# Finding the biaxial strain in the (100) plane at which NaHO (Cmcm) reaches a set band gap

Target for NaHO (Cmcm): a band gap of 4.58 eV, within 0.01 eV. I vary the biaxial strain in the (100) plane and calculate each setting with HSE06@PBE in GPAW 26.7.0. Before these calculations I had relaxed all crystal structures with PBE. My calculations are restricted to -3.6, -2.4, -1.2 and 0 %, so the answer has to come from those runs.

The first setting I try is −3.6 %. Result: 4.66 eV. The first run already sat at an end of the available settings and gave a value that is too high. Only one direction is left to try. I took −2.4 %, which gives 4.63 eV.

From a straight line through the last two runs the target should lie at about −0.4 %. At 0 %, the closest I can use, I get 4.58 eV. The result matches the target of 4.58 eV closely enough, so I end the search.